Suppose we want a crystal with an electronic permittivity of 3.584, give or take 0.200, among 11 crystals of three elements. We calculate the electronic permittivity of the candidates one by one with r2SCAN+D3(BJ), using the unnamed code.

The table below lists the band gap for each candidate, taken from earlier calculations.

\begin{tabular}{lrr}
\hline
candidate & structure & band gap (eV) \\
\hline
ScBr2Cl & Pm & 2.781 \\
RbTaO3 & cubic perovskite & 2.534 \\
LiHO & P4/nmm & 5.039 \\
KZnF3 & cubic perovskite & 4.667 \\
BaSrTe2 & P4/mmm & 2.021 \\
NbBO4 & I4\_1/amd & 3.151 \\
B2AsP & Cm & 1.221 \\
Si3SnO8 & Immm & 4.661 \\
MgTiO3 & R3c & 3.904 \\
Al3AsP2 & P3m1 & 1.681 \\
PaYO4 & I4\_1/amd & 3.249 \\
\hline
\end{tabular}

Our choice was guided by earlier results for crystals of three elements, which show that those with a larger band gap mostly have a lower electronic permittivity.

We start with B2AsP. Its electronic permittivity is 8.936. The result is above the target. Following the rule of thumb, we turn to a larger band gap and try Si3SnO8 (4.661 eV), which gives 3.468. So this is the crystal that was sought, and the search ends at this point.